I want the biaxial strain in the (110) plane at which CdSe (zinc blende) has a volume per atom of 28.217 Å³, to within 0.030 Å³. The runs are PBEsol calculations in GPAW 26.7.0. I can only run the calculations at 0, +0.8, +1.6 and +2.4 %.

At 0 % the first run gives 28.001 Å³.

The last result is too low, and stretching a crystal usually gives it more volume. I therefore chose +0.8 % as the next setting. Result: 28.224 Å³.

This is close enough to 28.217 Å³, and the search ends.